Using PET-OMAD-S in UPET 0.3.1, we calculate the transverse speed of sound of 13 crystals of space group P1 one after the other until one of them comes within 0.05 km/s of 1.58 km/s.

From earlier calculations, the volume per atom of each candidate is already known. The values are listed below.

| candidate | volume per atom (Å³) |
|---|---|
| Al3Ga2InSb6 | 29.72 |
| Te2Se7 | 25.54 |
| AlGa2In3AsP5 | 23.10 |
| ZnHgSnSeS3 | 24.50 |
| Cd4Si2GeSnN8 | 12.98 |
| LiZnPTeSe3 | 25.66 |
| CdPb3Te2SeS | 28.51 |
| Te5Se | 30.17 |
| AlGaIn4P6 | 23.58 |
| Ga7Sb3As3P | 24.56 |
| Zn2Cd3TeSeS3 | 24.58 |
| Si5Ge7P16 | 19.98 |
| Cd2SiGeAs3P | 23.59 |

In crystals of space group P1, as earlier results show, the transverse speed of sound mostly decreases as the volume per atom becomes larger. This served as our guide in the search.

Our first candidate, Zn2Cd3TeSeS3, gives a transverse speed of sound of 2.00 km/s. To bring the value down, we take CdPb3Te2SeS, which has a larger volume per atom (28.51 Å³). This gives 1.58 km/s. Since this crystal meets the target, we stop here.